The target was a mean nearest-neighbour distance of 2.43 Å for SiGe (zinc blende), within 0.01 Å, reached by varying the share of Ge replaced by Sn. The calculations used PBE in the unnamed plane-wave code. Runs were possible only at 0, 25, 50, 75 and 100 %.

The first run, at 25 %, gave 2.46 Å. The value was above the target. With a single run the direction was unknown, so a second run followed at 75 %, giving 2.53 Å. A straight line through the two latest runs gave about 4 % for the target, so the next run was at 0 %, the closest available. It gave 2.42 Å. As this lay within the tolerance, the search stopped here, having used three runs.